Screening yttrium-doped crystals that contain oxygen for a target change in volume per atom

To find which of 14 yttrium-doped crystals that contain oxygen reaches a change in volume per atom of 1.64 % within 0.20 %, candidates are calculated in turn with PBEsol in VASP. The distance to the site's neighbours of each candidate is already known from earlier calculations and is listed in the table below.

| candidate | crystal structure | defect | mean distance to neighbours (Å) |
|---|---|---|---|
| BaSrZrTiO6 | I-4 | Y-doped, cell of 40 atoms | 2.1996 |
| LaNbO4 | C2/c | Y-doped, cell of 24 atoms | 2.3787 |
| BaSnO3 | cubic perovskite | Y-doped, cell of 35 atoms | 2.7700 |
| LaMg2TaO6 | R-3 | Y-doped, cell of 40 atoms | 2.2879 |
| Ga2O3 | R-3c | Y-doped, cell of 40 atoms | 2.2076 |
| La2O3 | Ia-3 | Y-doped, cell of 40 atoms | 2.3092 |
| ZnO | wurtzite | Y-doped, cell of 36 atoms | 2.1334 |
| Zr3HfO8 | I-42m | Y-doped, cell of 24 atoms | 2.2490 |
| MgZnO2 | R3m | Y-doped, cell of 32 atoms | 2.1216 |
| ZrCdO3 | R3c | Y-doped, cell of 30 atoms | 2.2442 |
| Sc2Si2O7 | C2/m | Y-doped, cell of 33 atoms | 2.2748 |
| ZrHf2SnO8 | Pmmm | Y-doped, cell of 24 atoms | 2.2116 |
| HfO2 | P4_2/nmc | Y-doped, cell of 24 atoms | 2.2761 |
| ScMnO3 | P6_3cm | Y-doped, cell of 30 atoms | 2.2733 |

The search is guided by a trend seen in earlier results for yttrium-doped crystals that contain oxygen, where a larger distance to the site's neighbours mostly comes with a smaller change in volume per atom.

1. We begin with Y-doped BaSnO3, for which the calculation gives 1.16 %.
2. The result lies below the target, so the next choice is Y-doped LaNbO4, with a smaller distance to the site's neighbours of 2.3787 Å. This gives -2.83 %.
3. Against the rule of thumb, Y-doped LaNbO4 gave a value further from the target. The distance to the site's neighbours alone does not decide the outcome, and the search goes on. As the result falls short of the target, we turn to a crystal with a smaller distance to the site's neighbours, namely Y-doped MgZnO2 (2.1216 Å), which yields 3.70 %.
4. A straight line through the last two results puts the target at a distance to the site's neighbours of about 2.2027 Å. Of the candidates left, Y-doped BaSrZrTiO6 (2.1996 Å) comes nearest, and it gave 1.72 %.

This crystal meets the requirement, and the search is complete after four runs.